**Finding the pressure at which GeC (P3m1) reaches a set mean nearest-neighbour distance**

The task is to find the pressure at which GeC (P3m1) has a mean nearest-neighbour distance of 1.9193 Å, to within 0.0030 Å. I use r2SCAN in VASP for the runs. Runs are possible at 0, 5, 10 and 20 GPa, and at no settings outside this list.

The first run, at 0 GPa, gives 1.9779 Å. At this point the result was too high. It is known that pressure usually brings the atoms closer together, so the next run used 10 GPa and gave 1.9465 Å. The straight line through the last two results crosses the target at about 18.7 GPa. At the nearest setting, 20 GPa, I get 1.9208 Å. The search is complete after three runs, as the result falls within the tolerance.